Tuning the Debye temperature of Si (diamond) through the share of Si replaced by C

To see where the Debye temperature of Si (diamond) comes to 643.91 K within 10.00 K, I varied the share of Si replaced by C and calculated each case with PBEsol in VASP. I can't choose the setting freely. The runs can be done at 0, 12.5, 62.5, 87.5 and 100 % and at no other values.

The first calculation was at 100 %. It came out at 2226.22 K. The value from my first run was too high, and that run had used the last setting available in that direction. That left one side only, so I tried 62.5 % and got 1279.56 K. That moved toward the target, though not enough. I continued to 12.5 % and got 677.28 K. The last step went the right way but not far enough, so I went on to 0 %. It gave 624.92 K. I ended without a setting that works. 0 % and 12.5 % are adjacent settings whose results bracket 643.91 K, yet both miss the tolerance. 0 % comes closest at 624.92 K, and interpolating linearly puts the target near 5 %.